This search looked for a crystal among 14 crystals that contain potassium with a minimum direct gap of 2.891 eV, within 0.200 eV. The minimum direct gap was computed one candidate at a time, with PBE in FLEUR MaX-R8.1. The atomic positions and cell shapes came from an earlier relaxation with r2SCAN.

The mean atomic mass of each candidate was already known and is listed in the following table.

| candidate | structure | mean atomic mass (u) |
|---|---|---|
| K3Sb | P6_3/mmc | 59.8 |
| K3Sb | Fm-3m | 59.8 |
| KZr2BiO6 | Fm-3m | 52.7 |
| KBr | rock salt | 59.5 |
| KLaHfTiO6 | F-43m | 50.0 |
| K2SnCl6 | P2_1/c | 45.5 |
| RbKH2 | P4/mmm | 31.6 |
| K2PtCl6 | Fm-3m | 54.0 |
| KCl | rock salt | 37.3 |
| K2Te | antifluorite | 68.6 |
| KNaSe | half-Heusler | 47.0 |
| K3BrO | Pm-3m | 42.6 |
| KNaCl2 | P4/mmm | 33.2 |
| KF | rock salt | 29.0 |

For crystals that contain potassium, earlier results had shown that a higher mean atomic mass mostly went with a smaller minimum direct gap. The next candidate was chosen with this in mind. For the first candidate, KZr2BiO6, the minimum direct gap was 0.936 eV. To bring the value up, a candidate with a lower mean atomic mass was needed. The choice was KCl, at 37.3 u, and its result was 5.194 eV. A linear estimate from the last two results placed the target at a mean atomic mass of about 45.6 u. The nearest candidate left was K2SnCl6 (45.5 u), which gave 2.900 eV. This met the target: K2SnCl6 gave 2.900 eV, and three runs had been needed in total.